Finding the pressure that gives MgSnO2 (P4mm) a chosen volume per atom

For MgSnO2 (P4mm) we are looking for the pressure that gives a volume per atom of 15.23 Å³, with a tolerance of 0.20 Å³. The calculations use PBE+D3(BJ) in ABINIT 10.8.3. Keep in mind that runs are possible only at 0, 2, 4, 6 and 8 GPa, and at no other setting.

We begin at 0 GPa, which gives 17.22 Å³. The result is too high. It helps to recall that pressure lowers the volume per atom. Following that, we try 2 GPa, which gives 15.91 Å³. The last step helped but didn't go far enough. At 4 GPa, further along, we get 15.10 Å³. That is within the tolerance of the target, so the search ends here.